Using PBE in Quantum ESPRESSO, I searched for the biaxial strain in the (001) plane at which NaH (rock salt) has a volume per atom of 14.549 Å³, within 0.030 Å³. I can only run the calculation at the following settings: -1, 0, +1 and +2 %.

At -1 %, the first run gives 13.956 Å³. So far the value is too low. Since stretching a crystal usually gives it more volume, I moved to 0 %, which gives 14.154 Å³. Taking the last two runs and joining them by a straight line gives about +2.0 % for the target. Running +2 %, the closest available, gives 14.558 Å³. This is within the tolerance, so I ended the search here.